Setting the mean nearest-neighbour distance of BaClF (P4/nmm) by adjusting the pressure

The aim is to find the pressure at which the mean nearest-neighbour distance of BaClF (P4/nmm) equals 2.8362 Å to within 0.0020 Å. I use PET-OMat-S calculations carried out with UPET 0.3.1. Calculations were feasible at 0, 0.5, 1 and 2 GPa and at no other setting.

A first calculation at 0 GPa results in 2.8772 Å. At this point my result was too high. It is known that pressure usually brings the atoms closer together, so the next setting I chose was 0.5 GPa, and it yielded 2.8654 Å. The last two runs, joined by a straight line, put the target at roughly 1.74 GPa. At 2 GPa, the nearest available setting, I find 2.8350 Å. This is close enough to 2.8362 Å to meet the tolerance, and I stopped there.

The table below lists all runs described above, in the order in which I performed them.

```
pressure (GPa)  mean nearest-neighbour distance (Å)
0                                            2.8772
0.5                                          2.8654
2                                            2.8350
```